# A search over biaxial strain in the (0001) plane for a chosen density of LaAl3C3 (P6_3/mmc)

The aim was to find the biaxial strain in the (0001) plane at which the density of LaAl3C3 (P6_3/mmc) reached 4.588 g/cm³, within 0.010 g/cm³. This was done with SevenNet-0 calculations in SevenNet. The calculations were restricted to the settings -2.4, -1.2, 0, +1.2 and +2.4 %, and no other values were accessible.

Starting at +1.2 %, the first result was 4.451 g/cm³.

Because stretching a crystal usually lowers its density, and the value obtained so far was too low, the appropriate next setting was -1.2 %. It gave 4.592 g/cm³.

That value was close enough to 4.588 g/cm³, and no further runs were made. In total the search took two runs.